I want to find the biaxial strain in the (001) plane at which Sr3Hf2O7 (I4/mmm) has a mean nearest-neighbour distance of 2.182 Å, within 0.001 Å. For this, I run MACE-MPA-0+D3(BJ) calculations in MACE. My calculations are restricted to the settings -1.6, -0.8, 0, +0.8 and +1.6 %, so I cannot evaluate any value in between.

Run 1 is at 0 %. It gives 2.188 Å. The last run left the value too high. Given that stretching a crystal usually moves its atoms apart, the next setting should be -0.8 %. With it I get 2.181 Å. The result lies within the tolerance. I end the search after two runs.